At what biaxial strain in the (100) plane does the volume per atom of Sb2S3 (Pnma) come to 24.658 Å³, within 0.040 Å³? I answered this with r2SCAN+D3(BJ) calculations in VASP 6.6.1. For this part of the report, the only settings that could be modelled were -1.5, -0.75, 0, +0.75 and +1.5 %.

A first run was made at 0 %, and the result is 24.461 Å³. It is known that stretching a crystal usually gives it more volume. As the result up to this point was too low, this pointed towards +1.5 %, which gave 24.899 Å³. A linear estimate based on the last two runs gives about +0.67 %. The nearest available setting is +0.75 %, and there the result is 24.678 Å³. This lies close enough to the target of 24.658 Å³, and the search was therefore stopped after three runs.